Let's find a crystal among 13 crystals of space group I-4m2 whose Debye temperature is 237 K, within 20 K. We run SevenNet 0.13.0 with SevenNet-l3i5+D3(BJ) on one candidate at a time. From earlier calculations, we already know the volume per atom of each candidate:

| candidate | volume per atom (Å³) |
|---|---|
| Mg2CdHg2S5 | 24.33 |
| SiGeSn2O8 | 11.26 |
| Ti2SiGeO8 | 10.23 |
| NbInGe2O8 | 11.73 |
| Hf2SiSnO8 | 12.02 |
| Sc2AsPO8 | 11.20 |
| ScTaO4 | 13.34 |
| Zr2SiGeO8 | 11.59 |
| LuNbSi2O8 | 10.94 |
| HfSi2SnO8 | 10.83 |
| Hf2SiGeO8 | 11.25 |
| NbInSiGeO8 | 11.28 |
| Zn5TeSe2S2 | 22.43 |

Earlier results for crystals of space group I-4m2 show that those with a larger volume per atom mostly have a lower Debye temperature, and we use this to guide the choice.

We start with NbInSiGeO8, and its Debye temperature comes out as 553 K. Too high. Mg2CdHg2S5, whose volume per atom is 24.33 Å³, is larger in volume per atom and gives 194 K. Linearly, the last two results point to a volume per atom near 22.77 Å³. The closest candidate still open is Zn5TeSe2S2 at 22.43 Å³, which gives 250 K. That matches the target of 237 K, and we can stop after three runs.